Goal: find the biaxial strain in the (001) plane at which the minimum direct gap of Sc2AlInN4 (Pmm2) reaches 1.353 eV, within 0.010 eV. Calculations with PBE in SIESTA answer this. Geometries come from an earlier relaxation with PBEsol. Runs are possible only at -2.4, -1.6, -0.8 and 0 %.

Run one is at 0 % and gives 1.469 eV. Since the first run was at the end of the range and already came out too high, the search can move in one direction only. −0.8 % gives 1.401 eV. By a straight line through the last two points, the target lies at about −1.36 %. The run at −1.6 %, the closest setting available, gives 1.326 eV. The target of 1.353 eV is bracketed by −1.6 % and −0.8 %, adjacent settings whose results both fall outside the tolerance. The nearer one is −1.6 % (1.326 eV). By straight-line interpolation the target would be reached at about −1.31 %.